Which of 12 crystals of two elements has a bulk modulus of 146.13 GPa, within 7.00 GPa? Candidates are calculated one by one with r2SCAN in the unnamed code.

Earlier calculations supply mean nearest-neighbour distance for all candidates, listed below.

| candidate | mean nearest-neighbour distance (Å) |
|---|---|
| Ni2Rh7 (P-31m) | 2.6219 |
| ZrCo2 (cubic Laves) | 2.5575 |
| Al2Pt (I4/mcm) | 2.6227 |
| NiTe (NiAs type) | 2.6513 |
| GeSn (zinc blende) | 2.6538 |
| BaB6 (Pm-3m) | 1.9540 |
| ThAl3 (P6_3/mmc) | 2.8446 |
| V3Rh5 (Amm2) | 2.6159 |
| HfSi2 (Cmcm) | 2.5543 |
| Pt2Bi3 (P6_3/mmc) | 2.8573 |
| Ta3Ge (Pm-3n) | 2.6494 |
| NbN (I4_1md) | 2.2194 |

The choice follows a trend seen before in crystals of two elements. A larger mean nearest-neighbour distance there mostly means a lower bulk modulus.

Run 1, ZrCo2: 202.67 GPa. This is too high, so a crystal with a larger mean nearest-neighbour distance comes next: GeSn, whose mean nearest-neighbour distance is 2.6538 Å. It gives 54.68 GPa. Straight-line estimate for mean nearest-neighbour distance: 2.5943 Å. Of the remaining crystals, V3Rh5 (2.6159 Å) comes closest. Result 261.18 GPa. Result too high. Next candidate NiTe, mean nearest-neighbour distance 2.6513 Å, larger than before. Result 106.18 GPa. Result too low. Next candidate Al2Pt, mean nearest-neighbour distance 2.6227 Å, smaller than before. Result 145.78 GPa. Match found after five runs: this is the crystal that was sought.